## Search among crystals of three elements for a specified volume per atom

From a set of 15 crystals of three elements, a crystal with a volume per atom of 9.8 Å³ (tolerance 0.8 Å³) is sought. The calculations are carried out with r2SCAN in the unnamed plane-wave code, for one candidate at a time.

The values of the mean atomic mass, known beforehand for all candidates, are given in the table below.

```
candidate         mean atomic mass (u)
AlMoO4 (Cmmm)                    31.15
Ta3NbC4 (Cmmm)                   85.47
GaIn2N3 (I-4m2)                  56.90
MgPb3O4 (P4/mmm)                 88.74
GeSnPb4 (P3m1)                  170.02
AuBO2 (P3m1)                     59.94
Y3CdN (Pm-3m)                    78.63
TaWMo (I4mm)                    153.58
ScTi3Al12 (P4mm)                 32.02
MoSnS4 (I-4)                     57.15
Nb2CuIr (Pmm2)                  110.39
MgWO4 (I4_1/amd)                 45.36
AlCuPd2 (P4/mmm)                 75.84
Zr4CN3 (Cmmm)                    52.37
YAlN2 (P-6m2)                    35.98
```

Previous results for crystals of three elements suggest that the volume per atom is mostly larger when the mean atomic mass is higher, and the candidates are chosen accordingly.

For the first candidate, MgWO4, the calculation yields 12.7 Å³. Too high, so ScTi3Al12 is tried next, with a lower mean atomic mass of 32.02 u. Its result is 16.0 Å³. The result for ScTi3Al12 runs against the expected trend, moving away from the target. The mean atomic mass therefore offers only partial guidance, and the search continues. With the value too high, AlMoO4 is chosen next for its lower mean atomic mass of 31.15 u. The calculation returns 9.8 Å³. This lies within the tolerance around the target of 9.8 Å³, so this crystal is the one sought. The search required three runs.